Finding a crystal with a chosen formation energy among crystals that contain indium

The aim is to find which of 10 crystals that contain indium has a formation energy of −0.508 eV/atom, to within 0.040 eV/atom. The formation energy is calculated with PBEsol in VASP 6.6.1, one candidate at a time.

For each candidate, the volume per atom is already known from previous calculations and is tabulated below.

<table>
<tr><th>candidate</th><th>structure</th><th>volume per atom (Å³)</th></tr>
<tr><td>Ga3InSbAs3</td><td>Amm2</td><td>25.484</td></tr>
<tr><td>In2BAsN2</td><td>Imm2</td><td>14.746</td></tr>
<tr><td>AlInB2Sb4</td><td>Cm</td><td>24.489</td></tr>
<tr><td>Al2In4AsPN4</td><td>Cm</td><td>17.096</td></tr>
<tr><td>GaIn4P5</td><td>I-4</td><td>24.221</td></tr>
<tr><td>Y2Ga3InN6</td><td>P31m</td><td>14.153</td></tr>
<tr><td>Al3InP4</td><td>I-42m</td><td>21.548</td></tr>
<tr><td>Al2InBSb4</td><td>P3m1</td><td>27.643</td></tr>
<tr><td>LiInPb2O6</td><td>Pmm2</td><td>15.013</td></tr>
<tr><td>Na2InPb</td><td>F-43m</td><td>26.770</td></tr>
</table>

Previous work on crystals that contain indium shows that a larger volume per atom usually goes with a higher formation energy. Within crystals that contain indium, this serves as a guide when choosing which candidate to calculate.

The first calculation, for LiInPb2O6, yields −1.097 eV/atom. Since the result falls short of the target, Al3InP4 is chosen next for its larger volume per atom of 21.548 Å³. Its value is −0.480 eV/atom. The calculation for Al3InP4 gives −0.480 eV/atom, which lies within the tolerance. The search ends here, after two runs.